Screening of crystals of space group I-4m2 for a target minimum direct gap

Using CP2K and optB88-vdW, the minimum direct gap of 8 crystals of space group I-4m2 is calculated one candidate at a time until a value of 0.978 eV within 0.100 eV is found. For each candidate, the volume per atom has been obtained in earlier calculations. The values are as follows.

| candidate | volume per atom (Å³) |
|---|---|
| Zn2CdSeS2 | 23.3 |
| Hf2TiSiO8 | 11.4 |
| Al3As2P | 22.6 |
| LuScAs2O8 | 12.4 |
| Al2GaP3 | 20.9 |
| Sc2GeTe4 | 29.7 |
| AlGa4N5 | 11.6 |
| AlGa4P5 | 21.0 |

Earlier results for crystals of space group I-4m2 show that those with a larger volume per atom mostly have a smaller minimum direct gap. For crystals of space group I-4m2, this is used to guide the choice. Calculation of the first candidate, Hf2TiSiO8, yields 3.595 eV. As the last value lies above the target, Sc2GeTe4, with a larger volume per atom of 29.7 Å³, follows. It yields 0.260 eV. A smaller volume per atom is sought because the last value is too low. The candidate Zn2CdSeS2 (23.3 Å³) is taken and gives 1.098 eV. The search is closed without a match. A volume per atom between 23.3 Å³ and 29.7 Å³ is called for by the results and the search rule, but none of the untried candidates lies in that interval. The nearest value was found for Zn2CdSeS2 (1.098 eV).